Which of the crystals of space group R3m has the wanted effective electron mass

Among 10 crystals of space group R3m, we look for an effective electron mass of 0.826 mₑ, within 0.030 mₑ. Calculations with PBE in VASP handle one candidate at a time.

Each candidate's minimum direct gap is already known from past calculations. The table gathers them in one place.

```
candidate   minimum direct gap (eV)
Mg3PbS4                       1.765
LiYTe2                        2.058
Zn5Te3Se2                     0.493
Zn3CdSe4                      0.728
Al4GaAs5                      1.122
AlInB2N4                      0.779
GaCuPCl                       1.323
Ti2Pt2SiGe                    1.189
Mg3Cd5SeS7                    1.370
ZnPb3Se3S                     1.473
```

For crystals of space group R3m, the minimum direct gap and the effective electron mass tend to rise together. Earlier results show that a larger minimum direct gap mostly means a larger effective electron mass. The search follows that hint.

The first candidate is ZnPb3Se3S. Its effective electron mass comes out at 0.316 mₑ.

That is too low, so the next candidate should have a larger minimum direct gap. The choice is Mg3PbS4, whose minimum direct gap is 1.765 eV. It gives 0.811 mₑ.

That makes this crystal the answer. It took two runs to find it.